GPAW calculations with PBEsol guide the search. The target is a volume per atom of 14.39 Å³ for TiGa5Cu2 (I4/mmm), within 0.01 Å³. We vary the biaxial strain in the (001) plane. Only a fixed set of settings is available: -1, -0.5, 0, +0.5 and +1 %.

At 0 % the calculation gives 14.33 Å³.

Here stretching a crystal usually gives it more volume. Our result is too low, so +0.5 % is the sensible next step. It yields 14.38 Å³.

The result is within the tolerance, so no further run is needed.